### Searching point defects in crystals that contain tungsten for a target defect formation energy

We now ask which of 14 point defects in crystals that contain tungsten has a defect formation energy of 3.851 eV, within 0.100 eV, calculating the defect formation energy for one candidate at a time with PBEsol in VASP 6.6.1.

Each candidate's maximum shift of a host atom is already available from earlier calculations, and the table below sets these values out.

```
candidate	crystal structure	defect	max. shift of a host atom (Å)
TaW3Si8	P4/mmm	C interstitial, cell of 25 atoms	0.2
TiIr2WO8	Cmm2	O vacancy (site 4 of 4), cell of 23 atoms	0.3
TiWN2	P3m1	W vacancy (site 2 of 2), cell of 31 atoms	0.2
NiW	P4/mmm	Ni vacancy, cell of 31 atoms	0.1
WMoO6	P4mm	O vacancy (next to 1 W), cell of 31 atoms	0.4
Ti2Al9W	P4/mmm	Al vacancy (site 4 of 4), cell of 23 atoms	0.1
Ti2TaWN2	P4mm	W-on-Ti antisite (site 1 of 2), cell of 24 atoms	0.1
Ir3W	P6_3/mmc	W vacancy, cell of 23 atoms	0.0
HfTiW2O8	Cmm2	O vacancy (site 3 of 4), cell of 23 atoms	0.3
TaWN2	Pmm2	H interstitial, cell of 33 atoms	0.1
WSiGe	I4mm	B interstitial, cell of 28 atoms	0.3
WMoSi2Ge2	P4mm	W vacancy, cell of 23 atoms	0.1
WSiC2	R3m	C vacancy (3-fold site), cell of 27 atoms	0.5
W2MoSi6	C222	W-on-Mo antisite, cell of 36 atoms	0.0
```

Among point defects in crystals that contain tungsten, a larger maximum shift of a host atom has mostly gone together with a higher defect formation energy in earlier results. We use this trend to decide which candidate to try next.

Beginning with the W vacancy in Ir3W, we find a defect formation energy of 1.598 eV.

To raise the result, a candidate with a larger maximum shift of a host atom is selected: the C interstitial in TaW3Si8 (0.2 Å), giving 3.812 eV.

That falls within the tolerance, so the search ends here with this crystal after two runs.